Selecting a crystal by electron affinity among single layers

Which of 9 single layers has an electron affinity of 4.956 eV, within 0.060 eV? The electron affinity is calculated with r2SCAN in VASP 6.6.1, one candidate at a time. The crystal structures had been relaxed with r2SCAN+D3(BJ) before these calculations.

From earlier calculations, the band gap is known for every candidate:

| candidate | band gap (eV) |
|---|---|
| ZrHf4Se10 | 0.946 |
| AlSe | 1.942 |
| GaSe | 2.062 |
| HfS3 | 1.476 |
| InSe | 2.066 |
| BiSb5Te9 | 0.932 |
| GaIn2Se3 | 2.154 |
| TiZnAs2S8 | 0.695 |
| MoSe2 | 1.572 |

In earlier results for single layers, crystals with a larger band gap mostly show a smaller electron affinity, and the candidates are chosen accordingly.

The search begins with AlSe, which gives 3.368 eV. Too low. Next comes TiZnAs2S8, whose band gap is smaller at 0.695 eV, and it gives 5.510 eV. From a linear estimate through the last two results, the target lies near a band gap of 1.018 eV. The closest remaining candidate is ZrHf4Se10, at 0.946 eV, giving 4.968 eV. This is within the tolerance of the target, so this crystal is the one sought.